**Exercise: the strain along [110] under uniaxial stress that gives SrCaZrTiO6 (P4/n) a chosen mean nearest-neighbour distance**

At what strain along [110] under uniaxial stress is the mean nearest-neighbour distance of SrCaZrTiO6 (P4/n) equal to 2.0893 Å, within 0.0006 Å? We answer with rigid-ion Morse runs in LAMMPS. The available settings are limited to -2.4, -1.2, 0, +1.2 and +2.4 %.

Run 1, at 0 %, gives 2.0855 Å. Because stretching a crystal usually moves its atoms apart, a result that is too low calls for +1.2 % next. It gives 2.0873 Å. Drawing a straight line through the last two points puts the target near +2.5 %. We run the nearest setting, +2.4 %, and get 2.0895 Å. This is within the tolerance, and the search stops here, after three runs.